We determine at what biaxial strain in the (0001) plane the density of GaAlAs2 (P3m1) comes to 4.258 g/cm³ within a tolerance of 0.020 g/cm³. The calculations are carried out with r2SCAN in GPAW. The setup permits computations at 0, +1.2, +2.4 and +3.6 %, and no further settings are included in the series.

We begin at 0 %, where the calculation yields 4.465 g/cm³. As the current result is too high and stretching a crystal usually lowers its density, the search continues on the side this indicates, with +2.4 %. That run gives 4.297 g/cm³. Moving on in the same direction, as the last step did not go far enough, we calculate at +3.6 % and obtain 4.215 g/cm³. Since +2.4 % and +3.6 % are adjacent settings whose results bracket the target of 4.258 g/cm³, and neither result falls within the tolerance, the search closes without success. The best available choice is +2.4 %, at 4.297 g/cm³, and the straight line joining the two results meets the target at about +3.0 %.